Finding the strain along [0001] under uniaxial stress at which W3Mo5N8 (P-6m2) reaches a target density

The question is at what strain along [0001] under uniaxial stress the density of W3Mo5N8 (P-6m2) equals 11.72 g/cm³, give or take 0.01 g/cm³. Each run is an r2SCAN calculation in VASP 6.6.1. Calculations can be done at -0.75, 0, +0.75 and +1.5 % and at no other setting.

We start at 0 % and get 11.77 g/cm³. We are too high at the moment. Since stretching a crystal usually lowers its density, +1.5 % is the sensible next step. It comes out at 11.67 g/cm³. A straight line through the last two runs reaches the target at about +0.75 %. The nearest available setting is +0.75 %, which gives 11.72 g/cm³. That meets the target. At +0.75 %, the value is 11.72 g/cm³, and the search took three runs.

Below is a summary of the runs, in the sequence they were carried out.

```
strain (%)  density (g/cm³)
0                     11.77
1.5                   11.67
0.75                  11.72
```